## Selecting among films that contain fluorine by ionisation energy

The task is to find which of 8 films that contain fluorine has an ionisation energy of 4.5 eV, within 0.2 eV. The ionisation energy is calculated for one candidate at a time with PBEsol in Quantum ESPRESSO. Before these calculations, all structures had been relaxed with PBE. Values of the band gap, known from earlier calculations, are available for every candidate:

| candidate | crystal structure | film | band gap (eV) |
|---|---|---|---|
| LiAgF2(110) | I-42d | 9.2 Å | 1.78 |
| Sr2NF(11-20) | – | 8 Å, F at the surface | 0.60 |
| KF(001) | rock salt | 16.3 Å | 5.29 |
| MgF2(100) | rutile | 11.7 Å | 6.31 |
| Sr4HN2F(11-20) | – | 8 Å, H at the surface | 0.98 |
| BaCdSbF(100) | P4/nmm | 9.3 Å | 0.81 |
| RbAlF4(100) | P4/mbm | 10.4 Å | 5.95 |
| HfNF(100) | Pmn2_1 | 8.3 Å | 1.94 |

The choice of candidate follows a trend from earlier results for films that contain fluorine: where the band gap is larger, the ionisation energy is mostly higher as well.

For Sr4HN2F(11-20), the first candidate, the result is 2.4 eV. With the value too low, HfNF(100) follows, with a larger band gap of 1.94 eV. It yields 4.4 eV. The value meets the target 4.5 eV within the tolerance, so this crystal is the result of the search.